This search uses r2SCAN+SOC in the unnamed plane-wave code to find the pressure at which SrSc2NbO6 (R32) reaches a lattice parameter c of 13.6261 Å within 0.0200 Å. The calculations can only be run at the following settings: 0, 1.5, 3, 4.5 and 6 GPa.

To start, we try 4.5 GPa, which gives 13.5575 Å. The result so far is too low. Since pressure usually shortens the lattice parameters, the next setting should lie on the side that corrects this, so we ran 1.5 GPa, which gave 13.7212 Å.

Assuming the result changes linearly through the last two runs, the target lies at about 3.2 GPa. Using the nearest possible setting, 3 GPa, we obtain 13.6367 Å. That is close enough to the target of 13.6261 Å, and no further runs were needed. In total the search took three runs.